The aim is to find the strain along [010] under uniaxial stress at which the band gap of TaAlO4 (C2/m) reaches 4.083 eV, within 0.004 eV, using PBEsol calculations in VASP. At present, the calculations can be carried out at -2.25, -1.5, -0.75 and 0 % only.

At 0 %, the first result is 4.054 eV. Too low at the extreme setting means the remaining settings are all on one side. The next run uses −0.75 % and returns 4.082 eV. Here the result falls within the tolerance around the target 4.083 eV, and the search ends.